The question is at which pressure the lattice parameter c of ScCu3Se3 (R-3) reaches 18.6227 Å, within 0.0400 Å. I approached it with PBEsol calculations in VASP 6.6.1. No settings other than 0, 5, 10 and 15 GPa can be used for the runs.

At 15 GPa, the calculation gives 18.1809 Å.

At this point the result is too low. It is known that pressure usually shortens the lattice parameters, so the search moves to 5 GPa. This gives 18.6466 Å. That is close enough to the target of 18.6227 Å, and the search concludes after two runs.